In this part I wanted to find out which of 12 crystals that contain aluminium has a formation energy of −2.34 eV/atom, within 0.10 eV/atom. I calculated the formation energy for one candidate at a time with revPBE in the unnamed code. The following table shows the mean nearest-neighbour distance of the candidates, as known from earlier calculations.

<table>
<tr><th>candidate</th><th>mean nearest-neighbour distance (Å)</th></tr>
<tr><td>Ba2TaAlO6 (Fm-3m)</td><td>2.1806</td></tr>
<tr><td>AlRuO3 (cubic perovskite)</td><td>2.0205</td></tr>
<tr><td>Li3AlGa2O6 (C2/m)</td><td>2.0176</td></tr>
<tr><td>TaAlPb2O6 (Fm-3m)</td><td>2.1399</td></tr>
<tr><td>Al3As2P (Cmc2_1)</td><td>2.4295</td></tr>
<tr><td>NbAlMo (P3m1)</td><td>2.7501</td></tr>
<tr><td>Li3Al2GaO6 (C2/m)</td><td>1.9974</td></tr>
<tr><td>NbAl2Ni (I-4m2)</td><td>2.7031</td></tr>
<tr><td>AlBiO3 (cubic perovskite)</td><td>2.0659</td></tr>
<tr><td>NbAl2Co (I-4m2)</td><td>2.7265</td></tr>
<tr><td>ScAlO3 (cubic perovskite)</td><td>1.9854</td></tr>
<tr><td>BaTaAlPbO6 (F-43m)</td><td>2.1602</td></tr>
</table>

For crystals that contain aluminium, earlier results suggest that the formation energy is mostly higher when the mean nearest-neighbour distance is larger. I used this rule to pick candidates. I began the search with ScAlO3 and obtained −2.65 eV/atom. The value was too low. I therefore picked AlBiO3, with a larger mean nearest-neighbour distance of 2.0659 Å, and got −1.80 eV/atom. A linear estimate from the last two results pointed to a mean nearest-neighbour distance of about 2.0148 Å. I picked Li3AlGa2O6, with 2.0176 Å, as the closest remaining crystal and obtained −2.05 eV/atom. To bring the result down, I went to Li3Al2GaO6, which has a smaller mean nearest-neighbour distance (1.9974 Å). Its result was −2.30 eV/atom. This crystal is the one I was looking for, so the search ended there.